At which biaxial strain in the plane normal to [001] does the shortest interatomic distance of ZnSiP2 (chalcopyrite) come to 2.256 Å, within 0.001 Å? Runs with PBEsol in the unnamed plane-wave code were made to find out. No runs were possible between or beyond the listed settings, which were -0.9, 0, +0.58 and +3.72 %.

The search began at +3.72 %, which gave 2.274 Å. Because stretching a crystal usually moves its atoms apart and the value so far was too high, the setting +0.58 % was tried next. It gave 2.258 Å. From the last two runs, a linear estimate pointed to about +0.19 %. At 0 %, the nearest setting available, the result was 2.255 Å. This met the target of 2.256 Å: at 0 %, the value was 2.255 Å, after three runs.